Finding the shear strain between [110] and [001] at which AlP (zinc blende) reaches a target mean nearest-neighbour distance

To find the shear strain between [110] and [001] that brings the mean nearest-neighbour distance of AlP (zinc blende) to 2.3666 Å (tolerance 0.0010 Å), we ran a series of PBEsol calculations in VASP 6.6.1. Within this study, runs can be made at 0, +1.5, +3 and +4.5 % and at no other setting.

We started at 0 %, which gives 2.3690 Å. +3 % was tried next, because the first run, made at the end of the range of settings, gave a value that was too high and left candidates on one side only. It gave 2.3567 Å. With the target bracketed by 0 % and +3 %, a run at the intermediate setting +1.5 % yields 2.3627 Å. No setting reached the target of 2.3666 Å. The neighbouring settings 0 % and +1.5 % bracket it, but neither result lies within the tolerance. The closest is 0 %, with 2.3690 Å, and linear interpolation between the two results places the target at about +0.6 %.